## Finding the biaxial strain in the (100) plane that gives TiSi (Cmmm) a chosen Fermi velocity

This page records a search for the biaxial strain in the (100) plane at which the Fermi velocity of TiSi (Cmmm) comes to 4.55 ×10⁵ m/s, with a tolerance of 0.01 ×10⁵ m/s. All runs use r2SCAN in GPAW. The set of possible runs is fixed: 0, +1, +2 and +3 %.

Starting at +1 %, the result is 4.62 ×10⁵ m/s. Too high, then, and with one run there is no telling which direction helps. A run at +3 % follows and yields 4.49 ×10⁵ m/s. A linear estimate from the last two runs gives about +2.1 %. The nearest setting we can use is +2 %, and it yields 4.55 ×10⁵ m/s. That is within the tolerance, and the search is complete.

The table below lists every run described above, in the order they were carried out.

```
strain (%)  mean Fermi velocity (×10⁵ m/s)
1                                     4.62
3                                     4.49
2                                     4.55
```